This search looks among 13 crystals that contain aluminium for one whose band gap equals 3.001 eV, within 0.100 eV. Candidates are calculated one after the other with PBE+D3(BJ) in GPAW. The crystal structures used here were relaxed beforehand with PBE.

Each candidate's mean atomic mass is already known. The table below lists these values.

| candidate | mean atomic mass (u) |
|---|---|
| Al2PN (P3m1) | 25 |
| Al2Ga3As3P2 (Imm2) | 55 |
| AlGaO3 (C2/m) | 29 |
| AlInO3 (C2/m) | 38 |
| AlGaSbP (Pmm2) | 62 |
| Al3InAs3N (Pmm2) | 54 |
| Al2AsN (P3m1) | 36 |
| Al2Ga5InN8 (Cm) | 39 |
| Al2GaBN4 (Aem2) | 24 |
| AlGa5Sb6 (Cm) | 92 |
| AlGa5Sb5P (Cm) | 85 |
| AlGaIn2As2N2 (P2) | 63 |
| GaAlAs2 (Ima2) | 62 |

In earlier results for crystals that contain aluminium, the band gap mostly falls as the mean atomic mass rises, so that a higher mean atomic mass goes with a smaller band gap. The candidates are chosen accordingly.

For the first candidate, Al2Ga5InN8, the calculation gives 1.672 eV. The result is below the target. The search therefore moves to a crystal with a lower mean atomic mass, Al2GaBN4 (24 u), which gives 3.030 eV. This value matches 3.001 eV within the tolerance, so this crystal is the one that was looked for.